A crystal with a Young's modulus of 40.25 GPa, within 6.00 GPa, was sought among 11 crystals that contain manganese. The Young's modulus was calculated for one candidate after another with PET-OMat-S in UPET 0.3.1. Listed below is the volume per atom of each candidate, taken from earlier calculations.

| candidate | structure | volume per atom (Å³) |
|---|---|---|
| CaMnZn | P4/nmm | 21.5 |
| MnCo2RuPb2 | P-3m1 | 15.9 |
| MnCrSe2 | P-3m1 | 18.9 |
| ScMn2BiO6 | R3 | 12.2 |
| MnPtGe | P6_3/mmc | 15.4 |
| YMn2Sb2 | P-3m1 | 24.4 |
| Mn2Fe5Co | Amm2 | 11.3 |
| CaMnF6 | Fm-3m | 17.3 |
| BaMnF6 | Fm-3m | 21.9 |
| HfMn6Ge2Sn4 | P6/mmm | 16.1 |
| SrMnBiAs | I4/mmm | 27.1 |

The candidates were chosen with the help of earlier results for crystals that contain manganese, in which a larger volume per atom mostly goes together with a lower Young's modulus.

1. For CaMnF6, the first candidate, the Young's modulus came out as 68.89 GPa.
2. Too high a result was obtained, and the next candidate, MnCrSe2, was picked for its larger volume per atom of 18.9 Å³. Its result is 65.79 GPa.
3. The result exceeded the target, and CaMnZn, whose volume per atom was 21.5 Å³, was chosen for its larger volume per atom. It gave 47.24 GPa.
4. From a straight line through the last two results, a volume per atom of about 22.5 Å³ would be needed. BaMnF6, with 21.9 Å³, is the closest of those left and gave 38.21 GPa.

With this value the target of 40.25 GPa is reached within the tolerance, and this crystal was taken as the answer after four runs.